Using PySCF at the LDA level, we calculate the minimum direct gap of 9 crystals with the zinc-blende structure one at a time until a value of 4.520 eV, within 0.200 eV, is found. Structural relaxation was carried out beforehand at the r2SCAN level. Each candidate is listed below together with its mean atomic mass, which is known beforehand.

```
candidate,mean atomic mass (u)
SiC,20.0
AgBr,93.9
CdSe,95.7
AlSb,74.4
AlP,29.0
LiBr,43.4
LiF,13.0
GaN,41.9
ZnSe,72.2
```

Previous results for crystals with the zinc-blende structure reveal an inverse correlation: those with a higher mean atomic mass mostly exhibit a smaller minimum direct gap. This informs the order of evaluation.

1. We begin with AlP, for which the minimum direct gap is 3.185 eV.
2. Since the result lies below the target, the next candidate should have a lower mean atomic mass. The choice is LiF (13.0 u), giving 7.607 eV.
3. Joining the two most recent results with a straight line indicates a mean atomic mass of roughly 24.2 u. SiC, at 20.0 u, is the closest remaining choice and returns 4.575 eV.

This crystal thus satisfies the target, and the search ends after three runs in total.